Calculations with MS2 in VASP are used to find the strain along a shortest lattice vector under uniaxial stress at which the band gap of Ga4TeSeS2 (single layer) comes to 1.84 eV, within 0.01 eV. All calculations were performed on structures previously relaxed with PBEsol. Calculations can be carried out only at the following settings: -1.5, -0.75, 0, +0.75 and +1.5 %.

A first run was made at -1.5 %, giving 1.64 eV.
The first run used an extreme setting and gave too low a value. The search can therefore proceed in one direction only, and 0 % is selected next. The result is 1.82 eV.
Since the last step moved in the right direction but fell short, a run further on, at +1.5 %, was made and gave 1.86 eV.
A straight line through the last two runs reaches the target at about +0.75 %. The nearest available setting, +0.75 %, was run next and gave 1.84 eV.
As the target is reached within the tolerance, the search is stopped. Four runs were made in all.